This entry records the search for the share of Te replaced by S at which the lattice parameter a of WTe2 (single layer) reaches 3.478 Å, within 0.020 Å. Each run is a PBEsol calculation performed in GPAW 26.7.0. Calculations are available only at the following settings: 0, 33.3, 66.7, 83.3 and 100 %.

A first calculation at 100 % returns 3.146 Å. At the extreme setting used first, the value was too low. This leaves only the settings on one side to be tried. The run at 66.7 % gives 3.238 Å. The direction of the last step was correct, but its size was too small. Continuing in the same direction, the run at 0 % gives 3.487 Å. This is close enough to the target of 3.478 Å to satisfy the tolerance. The search therefore ends, having required three runs.